The question addressed here is at which pressure the c-axis product of resistivity and mean free path of Ag (hcp) reaches 8.309 ×10⁻¹⁶ Ω m², within 0.008 ×10⁻¹⁶ Ω m², and it is answered by LDA calculations in SIESTA 5.4.2. Calculations are available only at 0, 1.5, 3 and 4.5 GPa, so the answer can be given only in terms of these settings.

The first setting tried is 1.5 GPa, which gives 8.405 ×10⁻¹⁶ Ω m². With the value too high and only one point available, it is unclear which way the setting should move, so a further run is made at 3 GPa, where the result is 8.355 ×10⁻¹⁶ Ω m². From a straight line through the last two results, the target should be reached at about 4.4 GPa, and the run at the nearest available setting, 4.5 GPa, yields 8.305 ×10⁻¹⁶ Ω m². This lies within the tolerance of the target, and the search therefore ends here.

The complete sequence of runs set out above is given in the table below, from the first calculation to the last.

```
pressure (GPa),c-axis product of resistivity and mean free path (×10⁻¹⁶ Ω m²)
1.5,8.405
3,8.355
4.5,8.305
```